## Tuning the density of CrFeAs2 (P-3m1) through the biaxial strain in the (0001) plane

The aim is to find the biaxial strain in the (0001) plane at which the density of CrFeAs2 (P-3m1) equals 7.046 g/cm³ to within 0.009 g/cm³. I use PBE calculations carried out with GPAW 26.7.0. The settings available to me were 0, +0.5, +1 and +1.5 %, and I have no results in between.

My first run, at 0 %, gives 7.112 g/cm³. At this point my result was too high. It is known that stretching a crystal usually lowers its density, so the next setting I chose was +1 %, and it yielded 7.029 g/cm³. With the target bracketed by 0 % and +1 %, I try +0.5 %, which lies between the two, and find 7.072 g/cm³. Neither +0.5 % nor +1 % reaches 7.046 g/cm³ within the tolerance, although these neighbouring settings enclose it. I therefore report +1 %, whose result of 7.029 g/cm³ is the closest. From a linear interpolation between the two results, the target would be met at about +0.80 %.

The table below lists all runs described above, in the order in which I performed them.

| strain (%) | density (g/cm³) |
|---|---|
| 0 | 7.112 |
| 1 | 7.029 |
| 0.5 | 7.072 |